One at a time, 13 crystals of space group Cm are calculated with r2SCAN in VASP 6.6.1 until one gives a band gap of 0.604 eV within 0.100 eV. Crystal structures were relaxed beforehand with PBE.

The table below lists the known mean atomic mass of every candidate.

```
candidate   mean atomic mass (u)
Al4InAs2P3                 46.55
HfSiN2O                    50.12
W5Mo3N8                    82.44
Tl3Se2SN                  116.74
Si4Ge5Sn                   59.42
FeCo2Pt                    92.20
MgMnSO                     31.83
Al3Ga3AsN5                 36.26
GeSn3O8                    46.40
ScAl2N3                    23.49
MgGeO3                     28.99
Nb2AsP                     72.93
ZnFePBr                    58.03
```

Guided by earlier results for crystals of space group Cm, in which a higher mean atomic mass mostly accompanies a smaller band gap, the search picks candidates accordingly.

Starting with W5Mo3N8 yields 0.000 eV. Next is Nb2AsP, whose mean atomic mass of 72.93 u is lower. Its result is 0.000 eV. Since the value is too low, Si4Ge5Sn is tried next, having a lower mean atomic mass of 59.42 u. It yields 0.557 eV. With this, the crystal sought is found after three runs.